Goal: find the biaxial strain in its plane at which BN (single layer) has a mean nearest-neighbour distance of 1.4693 Å, give or take 0.0020 Å. Method: GFN1-xTB in tblite 0.8.0. For this check, the available settings are 0, +0.8, +1.6 and +2.4 %, so the answer has to come from one of those.

Starting point +2.4 %, result 1.4801 Å. The value so far is too high. Since stretching a crystal usually moves its atoms apart, the next run goes to +1.6 %, which gives 1.4685 Å. That meets the target of 1.4693 Å within the tolerance. The search is finished.